ZnTe (wurtzite): choice of biaxial strain in the (0001) plane for a target density

This entry looks for the biaxial strain in the (0001) plane at which ZnTe (wurtzite) has a density of 5.497 g/cm³, within 0.020 g/cm³. The runs use PBEsol in Quantum ESPRESSO. Only -1.5, 0, +1.5 and +3 % can be used as settings.

The search starts at 0 %. The result there is 5.739 g/cm³.

The value so far is too high. It is known that stretching a crystal usually lowers its density. The next setting is therefore +1.5 %. It gives 5.618 g/cm³.

A straight line through the last two runs reaches the target at about +3.0 %. The nearest available setting is +3 %. It gives 5.498 g/cm³.

That is within the allowed distance from 5.497 g/cm³. The search is complete.

The following table collects the runs discussed above, from first to last.

| strain (%) | density (g/cm³) |
|---|---|
| 0 | 5.739 |
| 1.5 | 5.618 |
| 3 | 5.498 |